At which pressure does the lattice parameter a of Co4Ni5Cu3 (Pmm2) reach 3.4915 Å, within 0.0060 Å? We answer this with SevenNet-0 calculations in SevenNet. Only the settings 0, 5, 10, 15 and 20 GPa are available, so the search is limited to these values.

The first run, at 0 GPa, gives 3.5240 Å.
Our value is too high, and pressure usually shortens the lattice parameters. The search therefore moves to 10 GPa, where we get 3.4581 Å.
A linear estimate based on the last two runs gives 4.9 GPa. Next is 5 GPa, the closest available setting, with a result of 3.4884 Å.
That is within the tolerance, and the search ends after three runs.